Of 11 crystals of the Cu3Au type, the aim was to identify one with a Fermi velocity of 2.49 ×10⁵ m/s, to within 0.20 ×10⁵ m/s. The Fermi velocity was obtained with LDA in VASP 6.6.1, candidate by candidate.

The volume per atom of each candidate was already known from earlier calculations and is listed below.

| candidate | volume per atom (Å³) |
|---|---|
| ScAl3 | 16.448 |
| MnNi3 | 10.322 |
| La3Al | 28.204 |
| Ni3Pt | 11.343 |
| Nb3Si | 16.270 |
| AlPd3 | 13.947 |
| Pd3Pb | 16.065 |
| Pt3Pb | 16.581 |
| Mg3Cd | 20.407 |
| VIr3 | 13.546 |
| ZrAl3 | 16.541 |

The choice was guided by earlier results for crystals of the Cu3Au type, in which a larger volume per atom mostly went with a higher Fermi velocity.

The first candidate was AlPd3, whose Fermi velocity came out as 3.62 ×10⁵ m/s. Since the result was too high, the next candidate was chosen with a smaller volume per atom. This was Ni3Pt (11.343 Å³), which gave 2.41 ×10⁵ m/s. The search therefore ended with this crystal, which came within the tolerance of the target.